Finding a match for a given electron affinity in films with (11-20) faces

Task: find which of 12 films with (11-20) faces has an electron affinity of 3.3 eV, within 0.1 eV. The electron affinity is calculated for one candidate at a time, with r2SCAN in VASP. Structures were not relaxed in these runs. They had been relaxed earlier with PBE.

The candidates and their band gap, as found in earlier calculations, are as follows.

```
candidate,crystal structure,film,band gap (eV)
In5As3P2(11-20),R3m,4.3 Å,1.960
Al2O3(11-20),R3m,10.6 Å,3.956
Ge2SnTeSe2(11-20),P3m1,8.3 Å,0.957
In2SbAs(11-20),P3m1,9.0 Å,1.156
MgSiN2(11-20),P3m1,7.8 Å,2.077
Al4Bi2SbP(11-20),P3m1,8.7 Å,1.197
Rb2SnF6(11-20),P-3m1,9.3 Å,5.743
MgPbTeSe(11-20),R3m,6.4 Å,1.012
MgZn4S5(11-20),–,"8 Å, S at the surface",3.171
AlInP2(11-20),R3m,8.1 Å,1.794
Al2PN(11-20),P3m1,5.2 Å,1.841
In5As2P3(11-20),R3m,8.6 Å,1.339
```

In earlier results for films with (11-20) faces, band gap and electron affinity mostly move in opposite directions. A larger band gap points to a smaller electron affinity. The next candidate is picked on that basis.

The first run is on Rb2SnF6(11-20). It gives 2.9 eV.

Too low. Next is a crystal with a smaller band gap: MgZn4S5(11-20), at 3.171 eV. It gives 3.3 eV.

The target was 3.3 eV. This crystal meets it, so the search stops.